This section identifies which of 12 crystals of space group I4mm has a basal-plane product of resistivity and mean free path of 4.492 ×10⁻¹⁶ Ω m², within 0.600 ×10⁻¹⁶ Ω m². The basal-plane product of resistivity and mean free path is calculated for one candidate at a time with r2SCAN in the unnamed plane-wave code. Values of volume per atom for the candidates, obtained in earlier calculations, are collected in the table below.

```
candidate  volume per atom (Å³)
WSiC                     12.612
SrNiGe3                  18.986
MgGa3Pt                  17.660
HfNbVN3                  10.574
LaRhGe3                  19.851
TiTaNbN3                 10.313
Ti2NbC2N                 10.345
HfWSi                    16.674
LaRuSi3                  18.120
SrZn3Ga                  20.074
LaIrSi3                  18.141
HfTaNbN3                 11.095
```

Among crystals of space group I4mm, a larger volume per atom has in earlier results mostly gone together with a larger basal-plane product of resistivity and mean free path, and the selection follows this relation.

1. Calculated first, LaRhGe3 has a basal-plane product of resistivity and mean free path of 20.864 ×10⁻¹⁶ Ω m².
2. A result above the target calls for a crystal with a smaller volume per atom. The next candidate, TiTaNbN3 (10.313 Å³), gives 4.816 ×10⁻¹⁶ Ω m².

This crystal is therefore the one sought, and the search ends.